Screening films with (11-20) faces for a given electron affinity

To find which of 12 films with (11-20) faces has an electron affinity within 0.060 eV of 3.967 eV, I calculated the candidates in turn with r2SCAN+D4, using the unnamed code. The crystal structures I started from were relaxed with r2SCAN.

I already had the band gap of every candidate from previous calculations, listed below.

```
candidate          crystal structure    film  band gap (eV)
MgZnSe2(11-20)                  P3m1  10.4 Å           2.86
GaInBiAs(11-20)                  R3m  13.2 Å           0.48
ZnHgTeSe(11-20)                 P3m1   6.4 Å           1.82
CaSb2O6(11-20)                 P-31m  10.6 Å           2.51
HgZnTe2(11-20)                   R3m  11.1 Å           1.21
MgS2(11-20)                     R-3m  21.9 Å           1.39
ZnSe(11-20)                 wurtzite   6.1 Å           2.81
Be4CdSe2S3(11-20)                R3m   5.4 Å           2.89
Zn2BeSe2S(11-20)                P3m1   9.5 Å           2.81
Cd3SeS2(11-20)                 P-3m1   7.7 Å           0.61
Al2In2P3N(11-20)                P3m1   7.7 Å           1.47
GaInAs2(11-20)                   R3m  12.5 Å           1.07
```

I chose with one rule in mind: for films with (11-20) faces, earlier results show the band gap and the electron affinity mostly move in opposite directions, so a larger band gap points to a smaller electron affinity.

I started with Zn2BeSe2S(11-20), whose electron affinity came out at 3.220 eV. Too low. Next I took MgS2(11-20), whose band gap is smaller (1.39 eV), and got 3.932 eV. That makes this the crystal I was after, matching 3.967 eV closely enough.